**Finding the share of Se replaced by S that gives SrSe (rock salt) a chosen Debye temperature**

What share of Se replaced by S gives SrSe (rock salt) a Debye temperature of 271 K, within 2 K? PET-OMAD-S+D3(BJ) calculations in UPET 0.3.1 provide the answer. The choice is limited to 0, 25, 50, 75 and 100 %, since runs are possible only there.

At 100 %, the first run gives 335 K. At the first setting, which lies at one end of those available, the value is too high. It follows that the next candidate is 50 %. This run gives 295 K. A straight line through the last two runs reaches the target at about 20 %. The nearest available setting, 25 %, gives 278 K. The last step went the right way but not far enough, so the next run is at 0 %. It gives 267 K. Between 0 % and 25 % no further setting exists, although the target of 271 K falls between their results. Neither is close enough. 0 % comes closest, at 267 K, and a straight line through both results reaches the target at roughly 9 %.